# Search over biaxial strain in the (0001) plane for a target maximum zone-centre phonon frequency without LO shift of LaGaO3 (R-3c)

Runs with PBEsol in the unnamed plane-wave code were carried out on LaGaO3 (R-3c) to find the biaxial strain in the (0001) plane that gives a maximum zone-centre phonon frequency without LO shift of 651 cm⁻¹, within 4 cm⁻¹. Calculations can be carried out only at the following settings: 0, +1.2, +2.4 and +3.6 %.

A first run was made at 0 %, giving 700 cm⁻¹. As the value from the first run, made at the edge of the available settings, was too high, only settings on one side are left to be considered. The run with +2.4 % gives 651 cm⁻¹. The result lies within the tolerance of the target, and no further runs are made. In total, two runs were required.